# Using the pressure to reach a target minimum direct gap for ScGaO3 (R32)

In this example, the question is at which pressure the minimum direct gap of ScGaO3 (R32) reaches 3.968 eV, within 0.040 eV. To answer it, we run calculations with LDA in SIESTA. Before these calculations, the crystal structures had been relaxed with PBE. Before you choose, check which settings are available. The calculations exist only for 0, 4, 8 and 16 GPa.

As a first run, we take 0 GPa. This gives 3.572 eV. The first run already used a setting at the end of the range, and its value came out too low. That leaves only the settings on one side of it, so the next run uses 4 GPa. It gives 3.720 eV. Using a straight line through the two latest results, the estimate is about 10.7 GPa. The closest setting we can use is 8 GPa, and it yields 3.848 eV. The direction was right, yet the step was too small. Going on to 16 GPa gives 4.053 eV. No setting gives a result within the tolerance. The two neighbours 8 GPa and 16 GPa have results on either side of the target of 3.968 eV, and 16 GPa is the closer of them with 4.053 eV. A straight line between the two results would meet the target at about 12.7 GPa.

For reference, here are all the runs from this walkthrough, listed in the order they were carried out.

| pressure (GPa) | minimum direct gap (eV) |
|---|---|
| 0 | 3.572 |
| 4 | 3.720 |
| 8 | 3.848 |
| 16 | 4.053 |